At which pressure does the mean nearest-neighbour distance of Nb2WS6 (P-6m2) come to 2.444 Å, within 0.001 Å? Calculations with r2SCAN+D3(BJ), performed in GPAW 26.7.0, are used to answer this. Calculations are available only at the following settings: 0, 0.5, 1, 1.5 and 2 GPa.

The search begins at 0 GPa, which gives 2.446 Å.

The value so far is too high. Since pressure usually brings the atoms closer together, the next run uses 1 GPa, which gives 2.441 Å.

Using a linear estimate from the last two runs, the target lies at about 0.40 GPa. The nearest available setting, 0.5 GPa, gives 2.444 Å.

This meets the tolerance, and the search is complete after three runs.